I look for the share of Ti replaced by Mg at which the lattice parameter c of Ti6AlGaC2 (P4/mmm) comes to 8.272 Å, within 0.006 Å, using PBEsol in VASP. I could only run the calculations at 0, 4.17, 8.33 and 16.67 %.

I start at 0 %, which gives 8.259 Å. The first run uses the setting at one end of the range and gives a value that is too low. Only settings on one side remain, so 4.17 % comes next. It gives 8.275 Å. This falls within the tolerance, so I ended the search. Between the runs, interpolation gives about 3.39 % for exactly 8.272 Å.